The aim of this series of runs is to find the pressure at which the lattice parameter a of TiCrCN (Cm) reaches 5.0621 Å, within 0.0010 Å. Each run is a PBEsol calculation in VASP 6.6.1. Because runs are possible only at 0, 1.5, 3 and 4.5 GPa, any setting outside this list lies beyond what the data set can address.

A first calculation at 3 GPa returns 5.0444 Å. The value so far was too low, and since pressure usually shortens the lattice parameters, the search moved to 0 GPa, which gave 5.0625 Å. The result falls within the tolerance around the target 5.0621 Å, which ended the search after two runs. By interpolation between the calculated points, the value would be exactly 5.0621 Å at about 0.07 GPa.